Adjusting the pressure to set the minimum direct gap of ScNbO4 (P-4m2)

The question was at which pressure the minimum direct gap of ScNbO4 (P-4m2) would reach 2.280 eV, within 0.008 eV. Calculations with PBE in Quantum ESPRESSO were used to answer it. No settings other than 0, 5, 10, 15 and 20 GPa could be used for the runs.

A first run was made at 0 GPa. It gave 2.146 eV. A value that was too low came from the first run, which had used the outermost setting. This left settings on a single side, and the run with 5 GPa that came next gave 2.195 eV. A linear estimate from the last two runs placed the target near 13.7 GPa. The run was made at the nearest available setting, 15 GPa, and gave 2.278 eV. This lay within the tolerance of the target, and the search ended there after three runs.

For reference, every run of this search is collected below in chronological order.

| pressure (GPa) | minimum direct gap (eV) |
|---|---|
| 0 | 2.146 |
| 5 | 2.195 |
| 15 | 2.278 |